Runs with PBE in VASP determine at which biaxial strain in the (001) plane the mean nearest-neighbour distance of KNaLi2Se2 (P4mm) comes to 2.7874 Å, within 0.0020 Å. The available settings are limited to -2, -1, 0, +1 and +2 %.

At 0 % the result is 2.8099 Å.
The value so far is too high. Since stretching a crystal usually moves its atoms apart, the next run uses −1 %, which gives 2.7988 Å.
By a straight line through the last two runs, the target lies near −2.0 %. At −2 %, the nearest available setting, the result is 2.7880 Å.
This meets the target within the tolerance. The search ends after three runs.